The goal is to find, among 15 crystals of two elements, one with an elastic constant C12 of 33.7 GPa ± 3.0 GPa. Each candidate is calculated with PBE+D3 in VASP.

For each candidate, the mean nearest-neighbour distance is already known from previous calculations:

| candidate | mean nearest-neighbour distance (Å) |
|---|---|
| SnC (zinc blende) | 2.198 |
| CdSe (wurtzite) | 2.648 |
| MgTe (rock salt) | 2.957 |
| SiC (P6_3mc) | 1.888 |
| BAs (zinc blende) | 2.074 |
| ZnTe (wurtzite) | 2.643 |
| SiC (wurtzite) | 1.887 |
| GaAs (zinc blende) | 2.472 |
| InAs (zinc blende) | 2.658 |
| AlAs (zinc blende) | 2.467 |
| CdTe (wurtzite) | 2.829 |
| AlSb (zinc blende) | 2.683 |
| InSe (P6_3/mmc) | 2.667 |
| ZnSe (zinc blende) | 2.452 |
| SiC (zinc blende) | 1.891 |

In earlier results for crystals of two elements, the elastic constant C12 is mostly lower where the mean nearest-neighbour distance is larger. The search relies on this within these crystals.

1. The search begins with SiC (wurtzite), whose elastic constant C12 is 105.1 GPa.
2. Above the target, so the search turns to a larger mean nearest-neighbour distance. ZnTe, at 2.643 Å, yields 36.9 GPa.
3. From a linear estimate, the target lies at a mean nearest-neighbour distance of about 2.678 Å. Among the candidates left, AlSb is closest with 2.683 Å, giving 39.3 GPa.
4. The result for AlSb moved away from the target, against the rule of thumb, so the mean nearest-neighbour distance is not all that counts. Since the value is too high, we choose CdTe, whose mean nearest-neighbour distance is larger at 2.829 Å. The result is 33.1 GPa.

The search ends with CdTe, at 33.1 GPa against a target of 33.7 GPa, after four runs.